The target is a volume per atom of 14.80 Å³ for Li2S (antifluorite), with a tolerance of 0.02 Å³. The setting varied is strain along [111] under uniaxial stress, and each point is calculated with PET-OMAD-S in UPET 0.3.1. Calculations are available only at -3, -2, -1 and 0 %.

Starting from 0 % gives 15.05 Å³.

Because stretching a crystal usually gives it more volume, a value that is too high points to -2 % as the next setting. That run gives 14.86 Å³.

A straight line through the last two runs reaches the target at about -2.6 %. The nearest available setting is -3 %, which gives 14.77 Å³.

No setting meets the target. Adjacent settings -3 % and -2 % give results on either side of 14.80 Å³, neither within the tolerance. With 14.77 Å³, -3 % is the closer of the two. A linear estimate between them places the target at about -2.7 %.

The runs, in the order in which they were made:

\begin{tabular}{lr}
\hline
strain (\%) & volume per atom (Å³) \\
\hline
0 & 15.05 \\
-2 & 14.86 \\
-3 & 14.77 \\
\hline
\end{tabular}